To find the pressure at which CaF2 (fluorite) has a minimum direct gap of 8.17 eV (within 0.02 eV), I ran PBE calculations in FLEUR MaX-R8.1. These runs start from structures that had already been relaxed with PBEsol. The set of possible settings is fixed: 0, 2, 4 and 8 GPa.

I started at 0 GPa, which gives 7.67 eV.

The opening run was at the limit of the settings and gave too low a value. All other settings are therefore on the same side, and 2 GPa came next. It returned 7.81 eV.

From the last two runs, a linear estimate lands at about 7.1 GPa. At 8 GPa, the closest setting available, the result is 8.16 eV.

The value is acceptably close to 8.17 eV, so no further runs are needed.